### Setting the electron affinity of Al2O3 (C2/m) through the thickness of a film with (100) faces

The task was to find, by calculation with PBE in VASP 6.6.1, the thickness of a film with (100) faces at which Al2O3 (C2/m) has an electron affinity of 2.56 eV within 0.01 eV. The structures used here come from an earlier relaxation with PBEsol, not with the method used for these values. I should say that runs are possible at 5.7, 11.5, 17.2 and 22.9 Å and at nothing in between.

I started at 22.9 Å, which gave 2.47 eV. The first run was at one end of the available settings, and its result came out too low. That leaves only the settings on one side, so the next run used 11.5 Å, which gives 2.56 eV. This result is close enough to 2.56 eV, so no further runs are needed. The search took two runs in total.